### Setting the in-plane stress of Al5CuWMo (P4/mmm) by varying the biaxial strain in the (110) plane

At what biaxial strain in the (110) plane does the in-plane stress of Al5CuWMo (P4/mmm) reach -4.228 GPa, to within 0.800 GPa? We answer this with SevenNet-l3i5 calculations in SevenNet. Since calculations could be done at -3, -1.5, +1.5 and +3 % only, the question must be answered among these values.

At +3 %, the starting point, the result is 7.297 GPa. At present the result is too high. We know that more stretching needs more tensile stress, and this points towards +1.5 %. That setting gives 3.863 GPa.

Drawing a straight line through the last two results, we expect the target near -2.0 %. We therefore run at -1.5 %, the closest available setting, and obtain -4.387 GPa. We have thus reached -4.228 GPa within the tolerance, and the search finishes here.